Finding the thickness of a film with (110) faces that gives TiCo (CsCl type) a chosen maximum atomic spin moment

What thickness of a film with (110) faces brings the maximum atomic spin moment of TiCo (CsCl type) to 0.01 μB? We accept anything within 0.04 μB and find it with PBE calculations in Quantum ESPRESSO. The settings we can run are 4.2, 6.3, 8.4 and 10.5 Å, and those are the only ones available to us.

Starting at 6.3 Å, we get 0.41 μB. The result is too high, and we need a second point to know which way to move. At 8.4 Å we get 0.64 μB. Since the last step went the wrong way, we try 4.2 Å on the opposite side and get 0.00 μB. This is close enough to 0.01 μB, and we can stop after three runs.